Using SevenNet-l3i5 in SevenNet 0.13.0, we calculate the transverse speed of sound of 12 crystals of three elements one after another until one reaches 2.1 km/s within 0.1 km/s.

Earlier calculations report the volume per atom of all candidates, and the table below summarises these values.

| candidate | volume per atom (Å³) |
|---|---|
| LaFeSe3 (cubic perovskite) | 22.065 |
| Sc3GaO6 (R-3) | 11.999 |
| GeSn2N4 (P2_1/m) | 15.769 |
| TiWO4 (Pc) | 10.844 |
| Zn3CdO4 (Pm-3m) | 11.227 |
| Sr4CaO5 (I4/m) | 16.953 |
| Ta3Al3N8 (P-6) | 14.215 |
| Ta2CoRu (P4/mmm) | 15.100 |
| Ba3HfO5 (I4/mcm) | 19.477 |
| Y6Al2O (Fm-3m) | 24.305 |
| Al3CuAg (P3m1) | 16.715 |
| TiTa2Co9 (P-3m1) | 11.994 |

In earlier results for crystals of three elements, the transverse speed of sound is mostly lower where the volume per atom is larger. This guides which candidate we examine next. The search begins with GeSn2N4, which yields 2.7 km/s. To bring the value down, we select Ba3HfO5, whose volume per atom of 19.477 Å³ is larger, and obtain 2.1 km/s. This crystal therefore matches the target of 2.1 km/s, and the search stops after two runs.